Matching a desired elastic constant C33 within a set of crystals that contain copper

In this example we ask which of 11 crystals that contain copper has an elastic constant C33 of 114 GPa, within 5 GPa. The elastic constant C33 is calculated for one candidate at a time, using EAM in LAMMPS 22 Jul 2025.

The following table gives the mean nearest-neighbour distance for every candidate. These values were obtained in earlier calculations.

\begin{tabular}{lrr}
\hline
candidate & structure & mean nearest-neighbour distance (Å) \\
\hline
AlCu2Pt & R-3m & 2.53 \\
Co2Cu3 & R-3m & 2.52 \\
Cu6Pt & R-3m & 2.55 \\
Ti2AlCu & P3m1 & 2.76 \\
Al4NiCu2 & R3m & 2.64 \\
CoNiCuMo & I-4m2 & 2.51 \\
TaAl10Cu & R-3 & 2.82 \\
Al2NiCuPt & P3m1 & 2.48 \\
Al5Cu & R-3c & 2.81 \\
Co3NiCu & R3m & 2.50 \\
CoCu5Ag2 & P3m1 & 2.58 \\
\hline
\end{tabular}

Earlier results for crystals that contain copper show that those with a larger mean nearest-neighbour distance mostly have a lower elastic constant C33. We use this trend to guide our choice.

Our starting candidate is Ti2AlCu, whose elastic constant C33 is found to be 140 GPa.

The result exceeds the target. Following the rule of thumb, we move to a larger mean nearest-neighbour distance and calculate Al5Cu, whose mean nearest-neighbour distance is 2.81 Å. The result is 124 GPa.

This is too high, so we next choose a crystal with a larger mean nearest-neighbour distance: TaAl10Cu, whose mean nearest-neighbour distance is 2.82 Å. It gives 116 GPa.

Its value matches the target of 114 GPa within the tolerance, so this crystal is the one we sought.